For GeSnTeSe (R3m), the aim is a lattice parameter b of 4.129 Å, within 0.003 Å. The share of Se replaced by S is varied, and each setting is calculated with PBEsol in GPAW. Calculations are available only at 0, 33.3, 66.7 and 100 %.

The first setting tried is 33.3 %. It gives 4.153 Å. The target lies below this value. A second run at 0 % is needed to see which way the value moves. It returns 4.174 Å. The last two runs define a straight line that meets the target at roughly 71 %. The setting 66.7 % lies closest to this. It gives 4.129 Å. This meets the target of 4.129 Å within the tolerance. Three runs were needed in total.

The complete sequence of runs is given in the table that follows.

| share replaced (%) | b (Å) |
|---|---|
| 33.3 | 4.153 |
| 0 | 4.174 |
| 66.7 | 4.129 |